At which pressure does MgCu2O4 (I4_1/a) reach a density of 5.159 g/cm³, within 0.010 g/cm³? Runs with SevenNet-l3i5 in SevenNet 0.13.0 answer this. The grid of settings is fixed at 0, 1.5, 3 and 6 GPa, so every run has to use one of these.

Starting at 0 GPa: 5.103 g/cm³.

As pressure raises the density, a value that is too low calls for a step toward 3 GPa. That run gives 5.217 g/cm³.

A straight line through the last two runs reaches the target near 1.5 GPa. Nearest available setting 1.5 GPa gives 5.161 g/cm³.

This result is close enough to 5.159 g/cm³, and the search ends.